The aim is to find, among 15 crystals that contain magnesium, a crystal with a density of 3.878 g/cm³, allowing 0.100 g/cm³. Calculations with PBE in VASP 6.6.1 are done for one candidate after another.

Each candidate's mean atomic mass, known beforehand, appears in the table below.

| candidate | structure | mean atomic mass (u) |
|---|---|---|
| MgZr2O3 | P-6m2 | 42.5 |
| MgCdTeS | P3m1 | 74.1 |
| MgCd3Te4 | C2 | 109.0 |
| BaMgPF | P4/nmm | 52.9 |
| Mg3O2 | R32 | 21.0 |
| Mg3SnO4 | P4/nmm | 32.0 |
| MgZn2TeSe2 | Cmmm | 73.4 |
| MgWSe3 | cubic perovskite | 89.0 |
| Mg3ZrN3 | Pm-3m | 29.5 |
| LiMgCl2 | P-4m2 | 25.5 |
| CsMg3 | Pmm2 | 51.5 |
| MgBe3Ge | P6/mmm | 24.8 |
| Mg2ZnS3 | I-4m2 | 35.0 |
| CaMg4 | Pm-3m | 27.5 |
| MgGe2 | cubic Laves | 56.5 |

For crystals that contain magnesium, earlier results indicate that the density is mostly higher where the mean atomic mass is higher. This relation helps in choosing which candidate to try. The first candidate is LiMgCl2, and its density comes out as 1.770 g/cm³. As the value is too low, the next candidate should have a higher mean atomic mass. For MgGe2, with 56.5 u, the calculation gives 4.569 g/cm³. Fitting a straight line to the last two results places the target at a mean atomic mass of about 48.8 u. Among those left, CsMg3 with 51.5 u comes closest, and the calculation returns 2.255 g/cm³. Since the value is too low, we move to a crystal with a higher mean atomic mass, namely BaMgPF at 52.9 u. Its result is 3.870 g/cm³. Since this result falls within the tolerance, this is the crystal that was sought, found after four runs.